At which pressure does the lattice parameter c of Si7Ge (Cmm2) come to 9.6472 Å, within 0.0090 Å? We run GFN1-xTB calculations in tblite 0.8.0 to find out. We restrict the search to 0, 1.5, 3 and 4.5 GPa, since the setup allows runs at these settings only.

Our first run uses 0 GPa and returns 9.7715 Å.

The result so far is too high. Since pressure usually shortens the lattice parameters, the search moves to 3 GPa, which gives 9.6491 Å.

The result matches 9.6472 Å within the tolerance, and the search stops after two runs.